Calculations with PET-OMat-S in UPET 0.3.1, made one candidate at a time, are used to find which of 12 crystals of two elements reaches a mean nearest-neighbour distance of 2.069 Å, within 0.030 Å. The mean atomic mass of each candidate is already known, and is listed below.

```json
[
  {"candidate": "SnO2 (P4_2/nmc)", "mean atomic mass (u)": 50.2},
  {"candidate": "Au5Pd3 (I4/mmm)", "mean atomic mass (u)": 163.0},
  {"candidate": "CoAs2 (Pa-3)", "mean atomic mass (u)": 69.6},
  {"candidate": "AgMo (CsCl type)", "mean atomic mass (u)": 101.9},
  {"candidate": "YAu (CsCl type)", "mean atomic mass (u)": 142.9},
  {"candidate": "TaSn2 (I4/mcm)", "mean atomic mass (u)": 139.5},
  {"candidate": "CsBr (rock salt)", "mean atomic mass (u)": 106.4},
  {"candidate": "Ga4Fe (Im-3m)", "mean atomic mass (u)": 66.9},
  {"candidate": "SiGe (P-6m2)", "mean atomic mass (u)": 50.4},
  {"candidate": "InAu (Cmmm)", "mean atomic mass (u)": 155.9},
  {"candidate": "V2Co (antifluorite)", "mean atomic mass (u)": 53.6},
  {"candidate": "CoAg (CsCl type)", "mean atomic mass (u)": 83.4}
]
```

Earlier results for crystals of two elements show that those with a higher mean atomic mass mostly have a larger mean nearest-neighbour distance as well, which helps to guide the choice.

The search opens with Ga4Fe, and the result is 2.413 Å.

Since the value is above the target, a crystal with a lower mean atomic mass comes next. SnO2, whose mean atomic mass is 50.2 u, yields 2.049 Å.

That settles it: this is the crystal that meets the target of 2.069 Å.